The strain along [001] under uniaxial stress at which NaTaO3 (cubic perovskite) has a uniaxial stress of -14.5 GPa (tolerance 1.0 GPa) is determined from a series of PBE calculations with CP2K. Calculations are available only at -3, -1.5, +1.5 and +3 %.

The first run, at +1.5 %, gives 5.8 GPa. It is known that more stretching needs more tensile stress. As the value so far is too high, the search continued with -3 %. The result was -14.8 GPa. The deviation from the target -14.5 GPa is within the tolerance, so the search stops here. An interpolated estimate of the setting for exactly -14.5 GPa is -2.93 %.